Goal: a density of 17.31 g/cm³ (tolerance 0.03 g/cm³) for Ta3Au (Pm-3n), by adjusting the biaxial strain in the (110) plane. Method: SevenNet-0 in SevenNet. In this setup, runs are possible only at -3, -1.5, 0, +1.5 and +3 %.

I began with a run at 0 %, which gave 16.99 g/cm³.

At this point the result is too low. I know that stretching a crystal usually lowers its density, so the next setting to try is −1.5 %. It gave 17.15 g/cm³.

The linear estimate from the two latest runs is −3.0 %. Taking the nearest setting, −3 %, I obtained 17.30 g/cm³.

The result lies within the tolerance of the target, so no further runs are needed.